### Tuning the volume per atom of NaAu2 (cubic Laves) by biaxial strain in the (001) plane

For NaAu2 (cubic Laves), we look for the biaxial strain in the (001) plane that gives a volume per atom of 19.966 Å³ within 0.010 Å³, using PBEsol calculations in SIESTA. The setup permits runs at -1.5, -1, -0.5 and 0 %. No intermediate or further settings enter the calculation.

Starting at 0 %, we find 20.135 Å³. The current value is too high. Since stretching a crystal usually gives it more volume, the search moves to -1 %, which gives 19.965 Å³. This lies within the tolerance, and the search ends after two runs.